We look for a crystal with a minimum direct gap of 0.70 eV, within 0.09 eV, among 13 crystals that contain carbon, calculating one candidate after another with PBE+D3 in CP2K.

Here are the candidates alongside their volume per atom, as found in earlier calculations.

| candidate | structure | volume per atom (Å³) |
|---|---|---|
| Sn2PbC3 | P3m1 | 17.1 |
| SiC | R3m | 10.4 |
| Ag2CO3 | P2_1/m | 13.0 |
| GePbC2 | P-4m2 | 15.0 |
| SiC | R-3m | 11.0 |
| SiPbC2 | P6_3mc | 14.4 |
| Al4C3 | R-3m | 11.4 |
| CuTeCN | R3m | 23.5 |
| MgB2C2 | P-3m1 | 7.4 |
| Si3C5 | P-43m | 9.2 |
| SiSn3C4 | P-43m | 14.7 |
| Si7SnC8 | P3m1 | 11.1 |
| SrCO3 | Pnma | 13.4 |

Among crystals that contain carbon, a larger volume per atom has usually gone together with a smaller minimum direct gap. That pattern steers the search.

The first candidate is Si7SnC8, with a minimum direct gap of 2.63 eV. Since the value is above the target, a crystal with a larger volume per atom comes next. GePbC2, whose volume per atom is 15.0 Å³, yields 1.13 eV. Joining the last two results with a straight line gives a volume per atom of about 16.1 Å³ for the target, and among the remaining crystals Sn2PbC3 (17.1 Å³) lies nearest. Its result is 0.76 eV. With that result, the search has found its crystal, after three runs.